The change in volume per atom of point defects in crystals that contain arsenic: a screening study

The task is to find, among 14 point defects in crystals that contain arsenic, a crystal with a change in volume per atom of -1.151 %, within 0.100 %. Candidates are calculated one at a time with PET-OMAD-S+D3(BJ) in UPET 0.3.1. Values of distance to the site's neighbours for all candidates are available from previous calculations:

| candidate | crystal structure | defect | mean distance to neighbours (Å) |
|---|---|---|---|
| AlInAsP | P3m1 | Si-doped, cell of 36 atoms | 2.3632 |
| InAs | zinc blende | Ga-doped, cell of 32 atoms | 2.4564 |
| Al4Sb2AsP | P-42m | Mg-doped, cell of 32 atoms | 2.6187 |
| Al4AsP3 | R3m | Sn-doped, cell of 32 atoms | 2.5766 |
| Al5In2Sb6As | Cm | Ga-doped, cell of 28 atoms | 2.6191 |
| Al2Ga3SbAs4 | R3m | Si-doped, cell of 30 atoms | 2.3815 |
| Ga3In2As4P | I-4m2 | 12.5% Se | 2.6026 |
| GaIn3AsP3 | Cm | Cd-doped, cell of 32 atoms | 2.4953 |
| AlIn5As2N4 | Cm | Zn-doped, cell of 36 atoms | 2.3297 |
| Al6Sb3As2P | P31m | 5.56% Se | 2.5285 |
| Al4SbAs2P | Pm | 25% Ge | 2.4160 |
| AlBAs2 | R3m | Si-doped, cell of 28 atoms | 1.9772 |
| AlIn6As5P2 | Cm | 16.7% Pb | 2.7137 |
| GaIn2As3 | I-4m2 | P-doped, cell of 30 atoms | 2.4534 |

As a guide, earlier data on point defects in crystals that contain arsenic show that the change in volume per atom is mostly larger for those whose distance to the site's neighbours is larger. The calculation for AlIn6As5P2 with 16.7% Pb, chosen first, gives a change in volume per atom of 2.412 %. The value lies above the target, so Si-doped AlBAs2, whose distance to the site's neighbours is smaller at 1.9772 Å, is calculated next. It gives -1.163 %. The result agrees with the target of -1.151 % within the tolerance. The search ends with this crystal.